### Tuning the lattice parameter c of WMoTe4 (Cm) by pressure

For WMoTe4 (Cm), the pressure is varied until the lattice parameter c comes to 6.0712 Å within 0.0040 Å. Method: LDA, program: SIESTA 5.4.2. No settings other than 0, 1, 2, 3 and 4 GPa can be run.

Run 1, at 4 GPa: 5.9858 Å. Because pressure usually shortens the lattice parameters, and the value obtained so far is too low, the search was moved to 2 GPa. This run gave 6.0275 Å. By a straight line through the two latest results, the target lies at about −0.1 GPa. The run at 0 GPa, nearest to it, gives 6.0726 Å. At 0 GPa, 6.0726 Å lies within the tolerance. The search ends after three runs.

The runs described above are tabulated below in order of execution.

| pressure (GPa) | c (Å) |
|---|---|
| 4 | 5.9858 |
| 2 | 6.0275 |
| 0 | 6.0726 |